# Mean nearest-neighbour distance of CrWGe2Te6 (single layer) as a function of biaxial strain in its plane

The search determines the biaxial strain in its plane at which the mean nearest-neighbour distance of CrWGe2Te6 (single layer) reaches 2.611 Å to within 0.002 Å, using PBEsol calculations in GPAW. The computed data cover only the settings 0, +1.2, +2.4 and +4.8 %.

Initially, at 0 %, the value is 2.598 Å.

The result is too low, and because stretching a crystal usually moves its atoms apart, the correction points toward +2.4 %. The run there gives 2.611 Å.

This meets the target within the tolerance and concludes the search.